Among 10 films that contain tungsten, one with a density of states near the Fermi level of 0.9 states/eV per atom is sought. The tolerance is 0.1 states/eV per atom. Calculations use PBE in the unnamed plane-wave code and cover one candidate per run. Input data: the mean nearest-neighbour distance of each candidate, from earlier calculations.

| candidate | crystal structure | film | mean nearest-neighbour distance (Å) |
|---|---|---|---|
| Ni3W2Si(10-10) | P6_3/mmc | 4.1 Å | 2.36 |
| Ta3NbWC5(100) | – | 9 Å, W at the surface | 2.09 |
| HfW5N6(10-10) | P-31m | 13.0 Å | 2.14 |
| Pt3W(100) | I4/mmm | 3.9 Å | 2.60 |
| WMoSi3Ge(010) | Amm2 | 6.9 Å | 2.55 |
| TaW(010) | Cmmm | 6.9 Å | 2.76 |
| Mn2WB4(010) | Immm | 6.2 Å | 1.95 |
| W2MoSi4Ge2(110) | Imm2 | 9.3 Å | 2.55 |
| ZrWSi2Ge2(010) | Amm2 | 7.1 Å | 2.61 |
| IrWO4(001) | P2_1/c | 5.2 Å | 1.89 |

Among films that contain tungsten, a larger mean nearest-neighbour distance mostly goes with a higher density of states near the Fermi level. Earlier results show this. The search uses it as a guide.

1. WMoSi3Ge(010) is calculated first. It gives 0.7 states/eV per atom.
2. Too low. The next pick is TaW(010), whose mean nearest-neighbour distance is larger, at 2.76 Å. It gives 0.9 states/eV per atom.

The condition is fulfilled by this crystal. No further candidates are examined.